To find the strain along [001] under uniaxial stress at which ZnCd3Te2Se2 (Cm) has a mean nearest-neighbour distance of 2.6102 Å (within 0.0006 Å), I ran a series of r2SCAN calculations with VASP. The calculations can only be done at -3, -2, -1 and 0 %, not at values in between.

Starting at 0 %, the calculation yields 2.6150 Å.

Because stretching a crystal usually moves its atoms apart, a result that is too high points toward -1 %. Running that setting gives 2.6122 Å.

Drawing a straight line through the two most recent points puts the target near -1.7 %, so the next run is at -2 %, the closest setting available, and it yields 2.6090 Å.

No available setting hits the target. The neighbouring settings -2 % and -1 % bracket 2.6102 Å, yet both miss it by more than the tolerance, with -2 % coming closest at 2.6090 Å. Interpolating linearly between them puts the target at roughly -1.6 %.